For GeP (single layer), we are looking for the share of Ge replaced by Si that gives a lattice parameter a of 3.553 Å within 0.006 Å. Each run is a PBE calculation in GPAW. The available settings are 0, 16.7, 66.7, 83.3 and 100 %, and nothing in between can be run.

At 100 %, the starting point, the result is 3.538 Å. A value that is too low from the very end of the range narrows things down to one side. Our next run therefore used 66.7 %, and it returned 3.573 Å. Following a straight line through the last two runs, the target should be near 86 %. At 83.3 %, the nearest setting available, we get 3.556 Å. With that inside the tolerance, we can stop. The search used three runs altogether.